Which of 9 crystals that contain silicon has a band gap of 6.751 eV, within 0.200 eV? The band gap is calculated with HSE06+D3(BJ) in VASP, one candidate at a time. Relaxation of the structures had been done earlier, with PBEsol.

The candidates and their known mean atomic mass:

```
candidate	mean atomic mass (u)
SiGeO4 (I4_1md)	27.5
Si2Bi3PO14 (P1)	46.9
Mg2Si (antifluorite)	25.6
Si3N4 (P6_3/m)	20.0
MgSiN2 (P3m1)	20.1
Si2As3PO14 (P1)	26.8
Si3GeO8 (P3)	23.7
SiO2 (rutile)	20.0
Si3N4 (I-43d)	20.0
```

In earlier results for crystals that contain silicon, mean atomic masses and band gaps mostly move in opposite directions: a higher mean atomic mass, a smaller band gap. The selection follows this trend. The first candidate is SiO2, with a band gap of 7.485 eV. The value exceeds the target, so the next candidate has a higher mean atomic mass. Si3GeO8, at 23.7 u, gives 6.612 eV. It meets the target 6.751 eV, and the search ends with this crystal.